## AuSn4 (Ccce): the strain along [001] under uniaxial stress required for a given mean nearest-neighbour distance

The question was at which strain along [001] under uniaxial stress the mean nearest-neighbour distance of AuSn4 (Ccce) reaches 2.850 Å, within 0.001 Å. It was answered by calculations with LDA in VASP 6.6.1. The settings at which runs are possible are limited to -1.2, 0, +1.2 and +2.4 %.

The first run, at 0 %, gave 2.838 Å.

The run so far gave a value that is too low, and stretching a crystal usually moves its atoms apart. This points towards +2.4 %, which was run next and gave 2.851 Å. This lies within the tolerance, and the search was stopped after two runs.